# Screening crystals of four elements for a target volume per atom

The search covers 11 crystals of four elements and looks for a volume per atom of 10.517 Å³, allowing 0.600 Å³. Candidates are calculated singly with PBE, using Quantum ESPRESSO 7.5.

The following table lists the known mean atomic mass of each candidate.

| candidate | structure | mean atomic mass (u) |
|---|---|---|
| HfTiTa2O8 | Cmm2 | 60 |
| AlGaInN3 | Cm | 42 |
| TaNbV2O8 | Pm | 42 |
| TaVIn2O8 | Amm2 | 49 |
| Ba2CaTi3O9 | Amm2 | 40 |
| Mg6AsP2Br3 | R32 | 44 |
| Ga3In4As5P2 | R3m | 79 |
| SrAl2SnO6 | P4/mmm | 36 |
| LuTiAl2O6 | P4/mmm | 37 |
| ScNbPb2O6 | Pmm2 | 65 |
| Sc4In2BN7 | Imm2 | 37 |

The choice is guided by earlier results for crystals of four elements, where the volume per atom is mostly larger when the mean atomic mass is higher.

The search starts with Ba2CaTi3O9, and the calculation gives 12.932 Å³.

Since the result lies above the target, a crystal with a lower mean atomic mass is taken next: SrAl2SnO6, at 36 u, which gives 10.620 Å³.

This crystal is therefore the one the search was looking for, and the search ends after two runs.